For W2Mo (I4/mmm), the thickness of a film with (001) faces was sought at which the density of states near the Fermi level equalled 0.79 states/eV per atom to within 0.01 states/eV per atom. The density of states near the Fermi level was calculated with PBEsol using VASP. Runs were possible only at the following settings: 4.7, 9.4, 14.2 and 18.9 Å.

A first calculation was carried out at 4.7 Å and gave 2.03 states/eV per atom. Because the opening run sat at an extreme of the range and its result exceeded the target, the search continued from the one side left open. Setting 14.2 Å was tried next and yielded 0.82 states/eV per atom. The change was in the right direction but insufficient, so the setting was moved on to 18.9 Å, which gave 0.79 states/eV per atom. As this was within the tolerance, the search stopped at that point.